The problem is to find the biaxial strain in the (001) plane at which the volume per atom of Hf4Co7Ge6 (Im-3m) reaches 13.916 Å³, within 0.040 Å³. Calculations with PBE in VASP are used to answer it. Calculations are available only at the following settings: -4.5, -3, -1.5 and 0 %.

The first run, at -4.5 %, gives 13.434 Å³.

We know from physics that stretching a crystal usually gives it more volume. With the present value too low, the appropriate next setting is -3 %, and the calculation there gives 13.668 Å³.

A straight line through the last two runs reaches the target at about -1.4 %. The nearest available setting is -1.5 %, which gives 13.912 Å³.

This agrees with the target within the tolerance, and the search concludes.